A search among crystals of space group Pmm2 for a given shear modulus

We searched among 11 crystals of space group Pmm2 for one with a shear modulus of 182.7 GPa, within 6.0 GPa, calculating the shear modulus with r2SCAN in the unnamed code for one candidate at a time.

For each candidate, the volume per atom obtained in earlier calculations is given in the table below.

| candidate | volume per atom (Å³) |
|---|---|
| TaMoC2 | 10.907 |
| AlCuRu2 | 13.255 |
| Ca2In2O5 | 15.528 |
| NbVN2 | 9.728 |
| BaSrHfTiO6 | 13.419 |
| CdHgSeS | 27.402 |
| PtRuW2 | 14.952 |
| AgIrW2 | 15.375 |
| Ga6Sb3AsP2 | 24.753 |
| Al5InP6 | 21.320 |
| AlGa3Bi3As | 29.544 |

The choice of candidates was guided by earlier results for crystals of space group Pmm2, in which a larger volume per atom mostly goes together with a lower shear modulus.

The search started with BaSrHfTiO6, whose shear modulus comes out as 96.8 GPa.

As the value lies below the target, the search continued with TaMoC2, which has a smaller volume per atom of 10.907 Å³ and gives 181.1 GPa.

Its value matches the target of 182.7 GPa within the tolerance, so this is the crystal that was sought.